**Crystals that contain aluminium screened for a target formation energy**

Which of 11 crystals that contain aluminium has a formation energy of -1.358 eV/atom, within 0.100 eV/atom? To answer this, the formation energy is calculated with MACE-MPA-0+D3(BJ) in MACE for one candidate after another.

From earlier calculations, the mean nearest-neighbour distance is already known for each candidate. The values are as follows.

| candidate | mean nearest-neighbour distance (Å) |
|---|---|
| Al3In3Sb2As2P2 (Cm) | 2.4870 |
| Al3GaIn4Se4S4 (Pm) | 2.4776 |
| LiNbAlBiO6 (Pm) | 1.9258 |
| YAlO3 (R-3c) | 1.9640 |
| LaAlO3 (R-3c) | 2.0249 |
| Al3InO4 (Amm2) | 1.9588 |
| AlGaIn8As10 (Cm) | 2.5733 |
| AlGa5N6 (P31m) | 1.9239 |
| Mg2Al3GaO8 (Cm) | 1.9068 |
| Al3In3Sb2AsP3 (P31m) | 2.5167 |
| AlIn3Sb4 (P3m1) | 2.7575 |

Since earlier results for crystals that contain aluminium mostly pair a larger mean nearest-neighbour distance with a higher formation energy, the mean nearest-neighbour distance of each candidate serves as a guide to its formation energy.

We start with Al3In3Sb2As2P2, which gives -0.227 eV/atom. That is too high. A candidate with a smaller mean nearest-neighbour distance is needed, so LaAlO3 (2.0249 Å) comes next and gives -3.584 eV/atom. Since the value is too low, the next choice is Al3GaIn4Se4S4, with a larger mean nearest-neighbour distance of 2.4776 Å. The result is -0.629 eV/atom. The search stops here. Based on the results collected and the rule used for the search, the crystal we are looking for should have a mean nearest-neighbour distance between 2.0249 Å and 2.4776 Å, but no candidate that has not yet been tried lies in that interval. The nearest value found was -0.629 eV/atom, for Al3GaIn4Se4S4.